This example asks at which pressure the band gap of LiHfTiBiO6 (F-43m) equals 1.81 eV, to within 0.01 eV. We answer it by calculations in VASP 6.6.1 with r2SCAN. Calculations are available only at the following settings: 0, 3, 6, 9 and 12 GPa.

Our starting point is 12 GPa, which gives 1.96 eV. Since the first run already sat at one end of the range of settings and its value was too high, the remaining candidates all lie on one side of it. Of these, 9 GPa comes next, and it gives 1.91 eV. Taking the last two runs and joining them with a straight line, we expect the target at roughly 3.0 GPa. The closest available setting, 3 GPa, gives 1.81 eV. That is close enough to 1.81 eV, and the search stops after three runs.